Finding the right pressure for a target effective hole mass in Ga2B2AsN3 (Pmm2)

My question here is simple: what pressure brings the effective hole mass of Ga2B2AsN3 (Pmm2) to 1.17 mₑ, give or take 0.02 mₑ? To find out, I ran rVV10 calculations in the unnamed plane-wave code. I could only run the calculations at 0, 1, 2, 3 and 4 GPa, so the answer has to come from those settings.

My first run, at 0 GPa, gives 1.51 mₑ. At the edge of the available range, the first setting gives a value above the target. The search is thus restricted to one side. Setting 2 GPa is tried next and yields 1.22 mₑ. Right direction, not far enough. The next run, at 3 GPa, gives 1.18 mₑ. That result lies within the tolerance, so three runs were all it took.